Target: a density of 9.46 g/cm³ (tolerance 0.02 g/cm³) for NbNi3 (Pmmn), adjusted through the biaxial strain in the (001) plane. Method: PET-MAD-S 1.6, UPET 0.3.1. Within this data set, the setting takes the values -3, -2, -1 and 0 % only.

At −1 %, the first calculation yields 9.36 g/cm³.

It is known that stretching a crystal usually lowers its density. As the value so far is too low, the next run used −2 % and yielded 9.46 g/cm³.

The deviation from the target of 9.46 g/cm³ is within the tolerance, and the search ends after two runs.